This workflow looks for the pressure that brings the lattice parameter a of Ca2TaBiO6 (P2_1/c) to 8.76 Å, with a tolerance of 0.03 Å. The calculations use PBE in CP2K. The set of settings for which runs can be carried out is fixed to 0, 4, 8 and 16 GPa.

A first run is made at 4 GPa. It gives 8.85 Å. A result that is too high can be corrected with a known relation, namely that pressure usually shortens the lattice parameters. Following it, the search continues at 16 GPa, which gives 8.50 Å. A linear estimate from the last two results places the target near 7.1 GPa. The next run is therefore at 8 GPa, the closest setting available, and it gives 8.70 Å. The search ends without a setting inside the tolerance. Between 4 GPa and 8 GPa, two adjacent settings, the result passes through 8.76 Å, yet neither run is close enough. The nearer one is 8 GPa, giving 8.70 Å, and a linear estimate puts the target at roughly 6.4 GPa.